## Searching among crystals that contain strontium for a wanted maximum zone-centre phonon frequency without LO shift

We search 15 crystals that contain strontium for a maximum zone-centre phonon frequency without LO shift of 160.98 cm⁻¹, within 30.00 cm⁻¹, running r2SCAN in the unnamed plane-wave code for one candidate at a time. Below, each candidate appears with its mean atomic mass, which is already known.

```
candidate	structure	mean atomic mass (u)
Sr2TiNbO6	P4/mmm	41.20
SrMgSi	P-6m2	46.67
Sr2ZrTiO6	I4/m	41.03
Sr6SnO8	Fm-3m	51.49
SrSn3	Cu3Au type	110.94
SrRu2As2	I4/mmm	87.92
Sr4TiSnO8	C2/m	46.07
BaSr2Zr3O9	P-3m1	48.68
Sr2NbGaO6	Fm-3m	43.39
SrCl2	Pnnm	52.84
Sr2ZrTiO6	Amm2	41.03
SrPtSb	P-6m2	134.82
Sr2Sb2S3O2	C2/m	60.77
Sr2Li2SeSF2	P4mm	42.27
Sr2SnBiP2	P4mm	94.15
```

Earlier results for crystals that contain strontium show that those with a higher mean atomic mass mostly have a lower maximum zone-centre phonon frequency without LO shift. We use this to guide the choice. We start with Sr2TiNbO6. Its maximum zone-centre phonon frequency without LO shift comes out as 739.69 cm⁻¹. The last value is too high. A higher mean atomic mass points to SrSn3, at 110.94 u, which gives 148.47 cm⁻¹. This is the crystal we were looking for, so the search ends here.